Exercise: at which share of Hf replaced by Zr does the lattice parameter c of Hf3VN4 (Cmmm) reach 3.1483 Å, within 0.0009 Å? We answer this with PBEsol calculations in the unnamed plane-wave code. Consider only 0, 33.3, 66.7 and 100 %, since runs at any other setting are not possible here.

The first run, at 66.7 %, gives 3.1675 Å. Since the value is too high and one run does not fix the direction, a second point is taken at 0 %. It gives 3.1478 Å. Since this agrees with the target 3.1483 Å within the tolerance, the search stops here. The exact value 3.1483 Å corresponds, by interpolation between runs, to about 1.7 %.